Which share of Ta replaced by V puts the density of states near the Fermi level of TaC (rock salt) at 0.378 states/eV per atom, allowing 0.003 states/eV per atom either way? Runs with HISS in the unnamed plane-wave code provide the answer. Runs were possible at a fixed set of values, namely 0, 25, 50, 75 and 100 %.

At 0 %, the first calculation yields 0.221 states/eV per atom.

The first result, from an end of the range, was too low. All remaining settings lie on one side of it. The next choice is 50 %. That run returns 0.362 states/eV per atom.

The change went the right way without arriving. So the next run moves on to 75 %. It returns 0.377 states/eV per atom.

That is within the tolerance, so the search ends here.